Finding the pressure that gives GaN (wurtzite) a desired mean nearest-neighbour distance

For GaN (wurtzite), the pressure is sought at which its mean nearest-neighbour distance comes to 1.9274 Å, within 0.0010 Å, by means of Stillinger-Weber calculations performed with LAMMPS 22 Jul 2025. Calculations are available only at 0, 3, 6 and 9 GPa, so the answer can be given only in terms of these settings.

Starting at 0 GPa, the first run returns 1.9538 Å. The present value is too high. Given that pressure usually brings the atoms closer together, the appropriate step is towards 6 GPa, and the run at that setting returned 1.9356 Å. Drawing a straight line through the two most recent runs places the target at roughly 8.7 GPa, so the next run is made at the nearest available setting, 9 GPa, and gives 1.9270 Å. The search concludes at 9 GPa with a value of 1.9270 Å, meeting the target of 1.9274 Å after three runs.

The table below summarises these runs, each listed in its place in the sequence of the work.

| pressure (GPa) | mean nearest-neighbour distance (Å) |
|---|---|
| 0 | 1.9538 |
| 6 | 1.9356 |
| 9 | 1.9270 |